Finding the share of Si replaced by Sn at which SiC (zinc blende) has a desired lattice parameter a

Using UPET with PET-OMat-S, we searched for the share of Si replaced by Sn that brought the lattice parameter a of SiC (zinc blende) to 4.89 Å, within a tolerance of 0.04 Å. Only the settings 0, 25, 50, 75 and 100 % were available for the calculations.

At 0 %, the initial run resulted in 4.38 Å. An extreme setting was used first, and its result was too low. This left settings on one side only. Of these, 25 % was calculated next, with a result of 4.55 Å.

Drawing a straight line through the last two points gave an estimate of about 75 %. The nearest available setting was 75 %, which gave 4.90 Å. The search concluded at 75 %, where the result of 4.90 Å met the target, after three runs.